Among 12 crystals of space group P6/mmm, we look for one with a basal-plane product of resistivity and mean free path of 10.37 ×10⁻¹⁶ Ω m², within 0.30 ×10⁻¹⁶ Ω m², calculating each candidate separately with r2SCAN in the unnamed plane-wave code.

Below, the Fermi velocity of each candidate is given as found in earlier calculations.

```
candidate  mean Fermi velocity (×10⁵ m/s)
Cu2W                                  2.9
NbB2                                  8.5
YB2                                   6.5
Al2Mo                                 4.0
SrGe2                                 7.4
SrB2                                  4.2
TaCu2                                 5.5
TiCu2                                 4.3
MoB2                                  6.6
TaB2                                  9.1
ZrP2                                  7.8
LuB2                                  7.3
```

For crystals of space group P6/mmm, earlier results suggest that the Fermi velocity and the basal-plane product of resistivity and mean free path tend to move in opposite directions. Candidates with a higher Fermi velocity are therefore expected to have a smaller basal-plane product of resistivity and mean free path.

The first candidate is TiCu2, and its basal-plane product of resistivity and mean free path comes out as 10.73 ×10⁻¹⁶ Ω m². This is too high, so a crystal with a higher Fermi velocity is tried next: TaCu2, whose Fermi velocity is 5.5 ×10⁵ m/s. It gives 30.46 ×10⁻¹⁶ Ω m². Contrary to the rule of thumb, TaCu2 took the value further from the target. The Fermi velocity is clearly not all that counts, and the search continues. Since the value is too high, we turn to TaB2, with a higher Fermi velocity of 9.1 ×10⁵ m/s. The result is 5.83 ×10⁻¹⁶ Ω m². A linear estimate from the last two results places the target near a Fermi velocity of 8.4 ×10⁵ m/s. The closest remaining candidate is NbB2 (8.5 ×10⁵ m/s), which yields 6.12 ×10⁻¹⁶ Ω m². Too low. A lower Fermi velocity should help, so LuB2 (7.3 ×10⁵ m/s) comes next and yields 10.29 ×10⁻¹⁶ Ω m². This crystal meets the target within the tolerance, which ends the search after five runs.